Among 10 crystals that contain sodium, the task is to identify a crystal whose minimum direct gap equals 7.03 eV within 0.30 eV. Each candidate in turn is calculated with PBEsol0 in VASP 6.6.1. The crystal structures were not relaxed with the method used for the properties but, in a preceding step, with r2SCAN.

The table below lists the candidates together with their mean atomic mass, which is already known.

\begin{tabular}{lr}
\hline
candidate & mean atomic mass (u) \\
\hline
Na4GeO3 (Cc) & 26.6 \\
NaBr (rock salt) & 51.4 \\
NaCu7O4 (C2/m) & 44.3 \\
NaF (rock salt) & 21.0 \\
Na4SnO3 (Cc) & 32.3 \\
Na4PbO3 (Cc) & 43.4 \\
NaMgF3 (Pnma) & 20.9 \\
NaCl (rock salt) & 29.2 \\
NaAuTe4 (P2/c) & 121.7 \\
NaI (rock salt) & 74.9 \\
\hline
\end{tabular}

The choice was guided by a trend seen in earlier results for crystals that contain sodium, namely that a higher mean atomic mass mostly comes with a smaller minimum direct gap.

1. For NaCu7O4, the first candidate, the minimum direct gap is 3.04 eV.
2. As this is below the target, the next candidate is NaF, whose mean atomic mass of 21.0 u is lower. Its calculation yields 9.32 eV.
3. A linear estimate from the two most recent results places the target near a mean atomic mass of 29.5 u. Among the crystals left, NaCl, with 29.2 u, is closest and yields 7.16 eV.

This value meets the target within the tolerance, so this crystal is the one being looked for.